This search concerns CsAlTeSe (Fmmm): which strain along [010] under uniaxial stress gives a volume per atom of 35.549 Å³, within 0.060 Å³? Each run is a PBE calculation in VASP 6.6.1. Only the settings -1.5, 0, +1.5 and +3 % are available, so the search is limited to these values.

Run one is at 0 %. It gives 35.733 Å³.

The value so far is too high. Since stretching a crystal usually gives it more volume, we move to -1.5 %, which gives 35.439 Å³.

Between the neighbouring settings -1.5 % and 0 % lies the target of 35.549 Å³, and neither result is within the tolerance. The nearest is -1.5 %, at 35.439 Å³. Linear interpolation between the two results places the target at roughly -0.9 %.